### Biaxial strain in the (001) plane as a control on the density of Y2Re4SiGeC2 (Amm2)

Using MACE-MPA-0 in MACE, we look for the biaxial strain in the (001) plane that brings the density of Y2Re4SiGeC2 (Amm2) to 11.024 g/cm³, allowing a tolerance of 0.020 g/cm³. It should be kept in mind that the calculations were restricted to -3.6, -2.4, -1.2 and 0 %.

At 0 %, the initial run returns 10.900 g/cm³. The current value is too low, and the physics offers a clear guide here: stretching a crystal usually lowers its density. Following this, the search turns to -2.4 %, where the value is 11.153 g/cm³. A linear estimate from the last two results places the target near -1.2 %. We therefore run at -1.2 %, the closest available setting, and obtain 11.028 g/cm³. That result is close enough to the target, so no further runs are needed. In total the search took three runs.

The table below lists every run described above, in the order in which it was carried out.

| strain (%) | density (g/cm³) |
|---|---|
| 0 | 10.900 |
| -2.4 | 11.153 |
| -1.2 | 11.028 |